To determine the share of O replaced by F that gives SiO2 (rutile) a maximum gap near the Fermi level of 1.614 eV (within 0.200 eV), I performed calculations with PBE in CP2K. The available data are limited to the settings 0, 6.25, 12.5 and 25 %.

At 12.5 %, the starting point, the result is 3.139 eV. The value is above the target, and a single run does not show which way to go. A second calculation at 6.25 % gives 3.841 eV. Drawing a straight line through the two most recent points, I expect the target at about 26.1 %. The nearest setting I can use is 25 %, giving 1.682 eV. This lies within the tolerance of the target, so I end the search here, after three runs.